Here we search 16 crystals that contain indium for a minimum optical phonon frequency of 82 cm⁻¹, to within 3 cm⁻¹. Each candidate is calculated in turn with PBE, using the unnamed plane-wave code. From previous calculations, the bulk modulus of every candidate is known. The table lists them.

| candidate | structure | bulk modulus (GPa) |
|---|---|---|
| In5As3P2 | Imm2 | 52.48 |
| GaInSb2 | P-4m2 | 40.19 |
| In2AsP | P3m1 | 52.86 |
| InMo3Te3 | P6_3/m | 33.00 |
| Sc3AlInN5 | R3m | 197.93 |
| InAgSe2 | I-42d | 44.68 |
| LiInTe2 | R3m | 21.05 |
| AlInBiAs | Pm | 42.96 |
| YScInN3 | P3m1 | 169.55 |
| In2CO | P3m1 | 96.04 |
| InN | wurtzite | 121.76 |
| GaInCu2O4 | P-6m2 | 130.36 |
| Sc3GaIn2N6 | R3 | 134.32 |
| InBSbP | R3m | 68.75 |
| GaInO3 | P6_3/mmc | 168.69 |
| La3In | Cu3Au type | 37.53 |

Among crystals that contain indium, a higher bulk modulus has mostly gone with a higher minimum optical phonon frequency in earlier results. That is used here to pick candidates.

The search opens with Sc3AlInN5, and the result is 97 cm⁻¹. Above target. Next is GaInO3, chosen for its lower bulk modulus (168.69 GPa), and it gives 81 cm⁻¹. That is a match, which ends the search after two runs.